The task in this exercise is to find the strain along [001] under uniaxial stress that brings the Debye temperature of PbTiO3 (P4mm) to 370 K, to within 3 K, using PBEsol as implemented in Quantum ESPRESSO. Calculations are available only at the following settings: -4.5, -3, -1.5 and 0 %.

At 0 %, the first result is 326 K. Our first choice was an extreme setting, and it produced a value that is too low. Only one side of the range is left to search. Running -1.5 % gives 343 K. Drawing a straight line through the last two points gives an estimate of about -3.9 %. We run the nearest setting, -4.5 %, and get 376 K. Now the target is bracketed by -4.5 % and -1.5 %. A run at -3 % yields 362 K. Both neighbours, -4.5 % and -3 %, miss the target of 370 K, although it lies between their results. The nearer is -4.5 %, with 376 K. By linear interpolation, the target would be met at about -3.9 %.